# Screening crystals that contain oxygen for a target density

To find which of 10 crystals that contain oxygen came to a density of 9.4 g/cm³, within 0.2 g/cm³, candidates were calculated singly in VASP 6.6.1 with PBEsol.

The mean atomic mass was already known for each candidate and is listed below.

| candidate | mean atomic mass (u) |
|---|---|
| CaMnO2 (Pmmn) | 31.75 |
| HfSnO4 (R-3m) | 60.20 |
| CoP2O6 (P4_2/mnm) | 24.10 |
| CoCuPd2O4 (P2/m) | 49.91 |
| WSO6 (Cmmm) | 38.99 |
| SrHg2CO (P3m1) | 103.36 |
| BiVO4 (P4/nbm) | 53.99 |
| CdPbTe2O6 (Pm) | 67.08 |
| VTeO (Pmn2_1) | 64.85 |
| CaZrSeO2 (P4/mmm) | 48.45 |

In earlier results for crystals that contain oxygen, those with a higher mean atomic mass tended to have a higher density. Candidates were chosen with this in mind.

The search began with CaZrSeO2, which gave 4.4 g/cm³. The result was too low, so a crystal with a higher mean atomic mass was taken next: CdPbTe2O6, whose mean atomic mass is 67.08 u. It gave 6.9 g/cm³. Too low. The search moved to a higher mean atomic mass and chose SrHg2CO, at 103.36 u, which gave 9.2 g/cm³. This was the crystal sought, and the search ended after three runs.